This memo reports a search for the biaxial strain in the (0001) plane at which Mg2Cd2TeSe3 (P3m1) has a volume per atom of 29.274 Å³, to within 0.050 Å³. All runs use SevenNet-0+D3(BJ) in SevenNet 0.13.0. Runs are available only at 0, +1.2, +2.4 and +3.6 %.

A first calculation at 0 % returns 28.914 Å³. So far the value is too low, and stretching a crystal usually gives it more volume. On that basis +2.4 % is next. Outcome: 29.638 Å³. Drawing a straight line through the last two results puts the target near +1.2 %. At +1.2 %, the nearest setting available, the result is 29.283 Å³. The result meets the target (29.274 Å³) within tolerance. Search complete.